Which biaxial strain in the (001) plane brings the strain normal to the plane of La2Co3 (Cmce) to a set value

For La2Co3 (Cmce), the strain normal to the plane is to be brought to −3.110 %, within 0.300 %, by choosing the biaxial strain in the (001) plane. Calculations with PET-OMat-S in UPET at different settings settle the question. Calculations are available only at -2, -1, +1 and +2 %, so the answer has to be chosen from among these settings.

At −1 %, the first run gives a value of 1.481 %. We know that a crystal that is stretched in a plane usually gets thinner across it. With the value so far too high, this tells us to continue with +2 %, and that run yields −3.081 %. That is close enough to the target, and the search is complete after two runs.